**Static permittivity across crystals that contain platinum: looking for a match**

Using PBEsol in VASP, I compute the static permittivity of one candidate after another among 9 crystals that contain platinum until one is at 14.27 to within 0.60.

From earlier calculations I already have the band gap of each candidate:

| candidate | structure | band gap (eV) |
|---|---|---|
| Cs2PtCl4 | P4/mmm | 2.067 |
| HfPtGe | half-Heusler | 1.176 |
| Rb2PtCl6 | Fm-3m | 1.797 |
| Cs2PtH6 | Fm-3m | 3.772 |
| HfPtSi | half-Heusler | 1.330 |
| Li2PtF6 | P4_2/mnm | 2.433 |
| TiPtSn | half-Heusler | 0.811 |
| CsRbPt3S4 | Fmm2 | 1.455 |
| SrPtTeO6 | P312 | 2.222 |

For crystals that contain platinum, earlier results suggest that when the band gap is larger, the static permittivity is mostly lower. That guides my next pick.

For Li2PtF6, the first candidate, the result is 5.88. That is too low, so next is a crystal with a smaller band gap: HfPtSi, at 1.330 eV. It gives 19.07. The last two results point, along a straight line, to a band gap near 1.731 eV. I ran Rb2PtCl6, whose band gap is 1.797 eV, and got 6.36. A straight line through the last two results puts the target at a band gap of about 1.506 eV. Among those left, CsRbPt3S4 comes nearest (1.455 eV), and it gives 10.24. The search turns up nothing further. What I have so far, together with the rule behind the search, places the wanted band gap between 1.330 eV and 1.455 eV. I have no untried candidate in that range. My closest result remains 10.24, for CsRbPt3S4.